## Finding the strain along [001] under uniaxial stress that gives Sc5In2N7 (I4/mmm) a target transverse strain

To find the strain along [001] under uniaxial stress that brings the transverse strain of Sc5In2N7 (I4/mmm) to 0.407 % (within 0.040 %), I ran a series of PBE calculations in VASP 6.6.1. Keep in mind that I can only compute at -1.5, -0.75, +0.75 and +1.5 %.

I started at −0.75 % and got 0.196 %.

The current value is too low. I went to −1.5 % because a crystal that is stretched in one direction usually shrinks across it, and that run returned 0.400 %.

That is within the tolerance, so I stopped there.